Our question is simple to state: what pressure brings the lattice parameter c of ScAlN2 (P-4m2) to 4.609 Å, to within 0.002 Å? Calculations with SCAN in GPAW 26.7.0 will tell us. Runs are available at 0, 1.5, 3 and 4.5 GPa and at no other settings.

Starting at 0 GPa, the calculation returns 4.646 Å. It helps to recall that pressure usually shortens the lattice parameters. With the value too high, this points us toward 1.5 GPa, which gives 4.633 Å. Drawing a straight line through the last two results, we expect the target near 4.3 GPa. We run at 4.5 GPa, the closest setting we can use, and get 4.610 Å. This lies within the tolerance, so we are done.